**Worked exercise: searching crystals of space group R3 for a given band gap**

The task is to find, among 9 crystals of space group R3, a crystal with a band gap of 1.72 eV, within 0.20 eV. The band gap is computed for one candidate after another, using PBEsol in SIESTA 5.4.2. All crystal structures had been optimized with r2SCAN before the calculations.

We already have the mean atomic mass for each crystal. It is shown in the table.

```
candidate   mean atomic mass (u)
TaWMoN3                       84
TaWMoP3                       92
Al3GaO6                       25
LaYAl2O6                      38
NaTi2BiO6                     42
ScMnFeBiO6                    46
AlIn3O6                       47
Sc2GaInO6                     37
TaWMoAs3                     114
```

Among crystals of space group R3, a higher mean atomic mass mostly goes with a smaller band gap. This is known from earlier results. It helps us choose the next candidate.

The first candidate is TaWMoP3. Its band gap comes out as 0.00 eV.

That value is too low. A lower mean atomic mass should help, so we try AlIn3O6 (47 u). The result is 1.69 eV.

The result agrees with the target 1.72 eV within the tolerance. The search ends with this crystal after two runs.